## Tuning the volume per atom of AlN (wurtzite) by uniaxial strain along z

The aim is to find the uniaxial strain along z at which AlN (wurtzite) has a volume per atom of 9.91 Å³, to within 0.03 Å³. Calculations were carried out with r2SCAN in the unnamed plane-wave code. Results can be obtained at -4.66, -3.17, -1.63, 0 and +1.81 %, but not at intermediate or further settings.

Starting at 0 %, the calculation returns 10.40 Å³. The result up to this point is too high. Given that stretching a crystal usually gives it more volume, the setting −3.17 % is taken next, and it gives 10.07 Å³.

Fitting a straight line to the two most recent points suggests about −4.7 %. The closest setting that can be used is −4.66 %, where the result is 9.92 Å³. The result is within the tolerance, so no further runs are needed. The search required three runs in total.